# Finding the share of C replaced by B that gives Hf2Nb4C5 (C2) the wanted mean nearest-neighbour distance

For Hf2Nb4C5 (C2), we search for the share of C replaced by B that gives a mean nearest-neighbour distance of 2.2421 Å within 0.0040 Å, calculating each setting with PET-OMat-S in UPET 0.3.1. Keep in mind that calculations are available only at 0, 40, 60, 80 and 100 %, so the answer has to be one of these settings.

The first run, at 40 %, gives 2.2129 Å. The result falls short of the target. A second point is needed to see the trend, and at 60 % we find 2.2339 Å. Since the last step helped but did not reach the target, we push on to 80 % and get 2.2551 Å. Between 60 % and 80 % there is no further setting to try, and neither of them is within the tolerance of the target, which lies between their results. The best we can report is 60 %, giving 2.2339 Å. If we draw a straight line between the two results, it crosses 2.2421 Å near 68 %.

The table below lists all runs described above, in the order in which they were made.

| share replaced (%) | mean nearest-neighbour distance (Å) |
|---|---|
| 40 | 2.2129 |
| 60 | 2.2339 |
| 80 | 2.2551 |